# A crystal with a set maximum zone-centre phonon frequency without LO shift, sought among crystals that contain bismuth

The 14 candidates are crystals that contain bismuth, and the aim is a maximum zone-centre phonon frequency without LO shift of 488 cm⁻¹ within 20 cm⁻¹. Calculations use PBEsol in VASP 6.6.1, one candidate per run. For guidance, the already known mean atomic mass of every candidate is tabulated below.

```
candidate      structure  mean atomic mass (u)
ScBi           rock salt                126.97
Ba3BiN             Pm-3m                127.00
Sr3BiN             Pm-3m                 97.17
SrPd2BiP            I4mm                108.08
Li3BiO4            I-42m                 36.72
NaZr2BiO6         P4/mmm                 51.04
TaPb2BiO6           Amm2                 90.03
TaRuBi      half-Heusler                163.67
Ga2InBiO6          P-3m1                 55.92
NaBeBi          P6_3/mmc                 80.33
BaBiIO2             Cmcm                101.04
Bi4Se3              R-3m                153.26
Cs2LiBiCl6        P4/mmm                 69.44
CsBiS2              R-3m                101.50
```

Among crystals that contain bismuth, a higher mean atomic mass has mostly gone with a lower maximum zone-centre phonon frequency without LO shift in earlier results. The choice is guided by this.

The first candidate is Ga2InBiO6, with a maximum zone-centre phonon frequency without LO shift of 651 cm⁻¹.

Since the last value exceeds the target, a candidate with a higher mean atomic mass is chosen. NaBeBi (80.33 u) gives 488 cm⁻¹.

The target of 488 cm⁻¹ is met by this crystal. The search is complete after two runs.